On the biaxial strain in the (11-20) plane required for a given maximum zone-centre phonon frequency without LO shift in Ir (hcp)

At which biaxial strain in the (11-20) plane does the maximum zone-centre phonon frequency without LO shift of Ir (hcp) reach 160.44 cm⁻¹, within 2.00 cm⁻¹? This was determined by PET-OMat-S calculations in UPET. The setting may take the values 0, +1.2, +2.4 and +3.6 % and no others.

At +1.2 %, the initial calculation yields 179.62 cm⁻¹. This is above the target. Since a single run does not show which direction to take, a second run is made at +2.4 %, giving 166.42 cm⁻¹.

Moving in the same direction, the search continues at +3.6 %, as the previous step fell short. The result is 159.94 cm⁻¹. This result is close enough to the target, within the stated tolerance, and the search ends at this point.